Using r2SCAN in GPAW 26.7.0, we calculate the minimum direct gap of 10 crystals that contain fluorine one by one until a value of 4.66 eV, within 0.20 eV, is found.

Earlier calculations provide the formation energy for every candidate. These values are collected below.

```
candidate   structure  formation energy (eV/atom)
CsRbPdBr5F       Imm2                     -1.4347
K2MgF4         I4/mmm                     -3.3891
NaBiF4           R-3m                     -2.6741
ScCuNF           P3m1                     -1.5939
KAsF6             R-3                     -2.6097
Na3YF6          Fm-3m                     -3.3671
Na3TlF6         Fm-3m                     -2.4559
TiZnF6            R-3                     -3.2602
NaPF4            Cmcm                     -2.5238
SrMnSbF        P4/nmm                     -2.0633
```

Earlier results for crystals that contain fluorine show that those with a higher formation energy mostly have a smaller minimum direct gap. This tendency guides the choice among the candidates.

The first candidate is SrMnSbF, with a minimum direct gap of 1.13 eV. This is too low, so a crystal with a lower formation energy comes next: TiZnF6, whose formation energy is -3.2602 eV/atom. It gives 4.57 eV. With this result, the crystal sought has been found, after two runs in total.